**Finding the thickness of a film with (110) faces that gives Sn (I4_1/amd) the wanted surface energy**

We want to find the thickness of a film with (110) faces that brings the surface energy of Sn (I4_1/amd) to 0.658 J/m², within 0.001 J/m². The surface energy is calculated with PBEsol, using VASP. Only the settings 4.1, 8.2, 12.4 and 16.5 Å can be used for the calculations.

The search begins at 12.4 Å. The result is 0.660 J/m². That is above the target, but one point does not tell which way to go. A run at 4.1 Å gives 0.570 J/m². Because the target lies between the values found at 4.1 Å and 12.4 Å, the setting 8.2 Å in between is tried. It gives 0.658 J/m². With this result inside the tolerance, the search for 0.658 J/m² is complete after three runs.

All of the runs described above appear in the table below, listed in order of execution.

```
thickness (Å)  surface energy (J/m²)
12.4                           0.660
4.1                            0.570
8.2                            0.658
```